Selecting from crystals that contain cadmium a crystal of given Young's modulus

We seek, among 12 crystals that contain cadmium, a crystal with a Young's modulus of 148.3 GPa to within 2.0 GPa. Each candidate is calculated in turn with SevenNet-0+D3(BJ), using SevenNet. Earlier calculations provide the volume per atom for every candidate, as collected below.

<table>
<tr><th>candidate</th><th>structure</th><th>volume per atom (Å³)</th></tr>
<tr><td>Mg2Zn3Cd2Te7</td><td>R3m</td><td>31.315</td></tr>
<tr><td>CdSe3C</td><td>R-3c</td><td>23.064</td></tr>
<tr><td>Mg2Zn3Cd2Se7</td><td>R3m</td><td>25.261</td></tr>
<tr><td>CdBr2</td><td>R-3m</td><td>29.230</td></tr>
<tr><td>MgZn2CdO4</td><td>P3m1</td><td>13.130</td></tr>
<tr><td>ZnBe2Cd3Se6</td><td>P1</td><td>23.169</td></tr>
<tr><td>ZnCd2O3</td><td>Cmc2_1</td><td>14.973</td></tr>
<tr><td>CaCdCl4</td><td>C2/m</td><td>25.951</td></tr>
<tr><td>ZnCdTe2</td><td>Cm</td><td>31.236</td></tr>
<tr><td>ZnCd2O3</td><td>Imm2</td><td>15.020</td></tr>
<tr><td>Cs2CdTe2O6</td><td>R-3m</td><td>20.230</td></tr>
<tr><td>CdAl2O4</td><td>spinel</td><td>10.648</td></tr>
</table>

Earlier results for crystals that contain cadmium show that those with a larger volume per atom mostly have a lower Young's modulus. This guides the choice among the candidates. The search starts with ZnCdTe2, and the result is 30.8 GPa. This is too low, so a crystal with a smaller volume per atom comes next: CdAl2O4, whose volume per atom is 10.648 Å³. It gives 149.1 GPa. The value lies within the tolerance, so this is the crystal the search was meant to find.